## Crystals of three elements: locating a crystal with a chosen maximum zone-centre phonon frequency without LO shift

Target: a maximum zone-centre phonon frequency without LO shift of 728 cm⁻¹, within 20 cm⁻¹. Candidates: 10 crystals of three elements. Method: r2SCAN in the unnamed code, one candidate per run.

Earlier calculations give the volume per atom of each candidate:

| candidate | structure | volume per atom (Å³) |
|---|---|---|
| MgZnS2 | I-42d | 21.1 |
| Ta2IrW | P4/mmm | 16.5 |
| TiTaSi2 | P-6m2 | 15.3 |
| V4SiC3 | P6_3/mmc | 10.1 |
| HfGeS4 | I4_1/a | 19.4 |
| Si2GeC | P3m1 | 15.2 |
| HfGeO4 | P-42_1m | 10.9 |
| TiTaRe2 | P4mm | 15.7 |
| La3NbO7 | Pnma | 15.1 |
| BaHgSe2 | R-3m | 44.1 |

Earlier results for crystals of three elements show that a larger volume per atom mostly goes with a lower maximum zone-centre phonon frequency without LO shift. This guides the choice.

The search begins with Ta2IrW, which gives 193 cm⁻¹. Since this is too low, a crystal with a smaller volume per atom is taken next: V4SiC3, with a volume per atom of 10.1 Å³, which gives 720 cm⁻¹. This is the crystal sought. In total, two runs were made.